Calculations with HSE06 in the unnamed plane-wave code serve to establish the pressure at which CuPd (CsCl type) attains a change in volume per atom of -8.06 %, within 0.30 %. The available runs are restricted to the settings 4, 8, 12 and 16 GPa.

Starting at 12 GPa, the calculation returns -6.47 %.

As the value is too high and its dependence on the setting is not yet known, the next run is placed at 8 GPa. It gives -4.59 %.

Drawing a straight line through the two most recent results gives about 15.4 GPa for the target. The run at 16 GPa, the nearest available setting, gives -8.14 %.

With this result the target of -8.06 % is met within the tolerance, and the search ends.